The aim is to find the pressure that gives Si3CO8 (C2/m) a volume per atom of 7.930 Å³, to within 0.020 Å³. Runs with MACE-MPA-0+D3(BJ) in MACE settle the question. Runs are available only at the following settings: 0, 4, 8 and 12 GPa.

The first calculation is done at 12 GPa and comes out at 7.463 Å³.

At this point the value is too low. We know that pressure lowers the volume per atom. Following that, the next choice is 8 GPa, and the result is 7.597 Å³.

Drawing a straight line through the last two results puts the target near -1.9 GPa. The closest setting on offer is 0 GPa, and it gives 7.923 Å³.

That is within the tolerance of the target, so the search ends after three runs in total.